The aim of this series of runs is to find the strain along [001] under uniaxial stress at which the density of ZrZn2 (cubic Laves) reaches 7.507 g/cm³, within 0.007 g/cm³. Each run is an optB88-vdW calculation in SIESTA 5.4.2. Because runs are possible only at -3, -2, -1 and 0 %, any setting outside this list lies beyond what the data set can address.

The first run, at 0 %, gives 7.491 g/cm³. The result up to here was too low. Given that stretching a crystal usually lowers its density, the appropriate next setting was −2 %, and it gave 7.559 g/cm³. With the target enclosed by the runs at −2 % and 0 %, the search continues at −1 %, a setting between them, where the result is 7.525 g/cm³. Between the neighbouring settings −1 % and 0 % the result passes the target of 7.507 g/cm³, but neither of them lands within the tolerance, and no setting satisfies the search. The nearest result belongs to 0 %, with 7.491 g/cm³. Interpolating linearly between the two gives an estimate of about −0.5 %.